I need the biaxial strain in the (10-10) plane at which Si3Sn (P-3m1) has a volume per atom of 23.974 Å³, with a tolerance of 0.020 Å³. To find it I ran GFN1-xTB calculations in tblite at several settings. Runs are available only at -1.5, -1, -0.5 and 0 %.

A first calculation at 0 % yields 24.121 Å³. The value so far is too high. Since stretching a crystal usually gives it more volume, I moved to −1 %, which gave 23.845 Å³. The straight line through the last two results meets the target at about −0.53 %. At −0.5 %, the closest setting, the result is 23.987 Å³. That is within tolerance, so I stopped there.

Below is a summary of each run mentioned so far, kept in the order they were made.

| strain (%) | volume per atom (Å³) |
|---|---|
| 0 | 24.121 |
| −1 | 23.845 |
| −0.5 | 23.987 |